Find, with PBE in GPAW 26.7.0, the pressure that gives LiNbO3 (R3c) a lattice parameter c of 13.8682 Å within 0.0200 Å. Runs are possible only at 0, 4, 8 and 16 GPa.

The run at 16 GPa comes out at 13.5303 Å. The value is too low. Since pressure usually shortens the lattice parameters, the next setting is 8 GPa, which gives 13.7386 Å.

The last two runs, joined by a straight line, point to about 3.0 GPa. At 4 GPa, the closest available, the result is 13.8589 Å. The target of 13.8682 Å is met within the tolerance, and the search stops here.